Matching a target maximum zone-centre phonon frequency without LO shift across crystals of the CsCl type

Among 10 crystals of the CsCl type, we look for one with a maximum zone-centre phonon frequency without LO shift of 147.12 cm⁻¹ within 10.00 cm⁻¹. PBE+D3 calculations in CP2K 2026.2 handle one candidate after the other.

From earlier calculations, the volume per atom of every candidate is known:

```
candidate	volume per atom (Å³)
SrCd	33.2
CdAg	19.4
LiPb	22.5
LiAg	14.9
SrHg	31.2
LiAu	14.0
LiHg	17.8
LaAg	27.7
SrTl	34.1
RbAu	33.6
```

Among crystals of the CsCl type, a larger volume per atom mostly goes with a lower maximum zone-centre phonon frequency without LO shift, according to earlier results. The search uses this to pick candidates.

The first candidate is LiAu, with a maximum zone-centre phonon frequency without LO shift of 377.38 cm⁻¹. Since the value is too high, we move to a larger volume per atom and calculate SrHg (31.2 Å³), which yields 85.01 cm⁻¹. From a straight line through the last two points, the target lies at a volume per atom near 27.5 Å³. The nearest remaining crystal, LaAg at 27.7 Å³, returns 93.26 cm⁻¹. Too low, so we choose LiPb, whose volume per atom is smaller at 22.5 Å³. Its result is 253.69 cm⁻¹. After four runs, the search stops with no crystal found. The results and the search rule place the volume per atom of the wanted crystal between 22.5 Å³ and 27.7 Å³. No untried candidate lies in this interval. The nearest value comes from LaAg, with 93.26 cm⁻¹.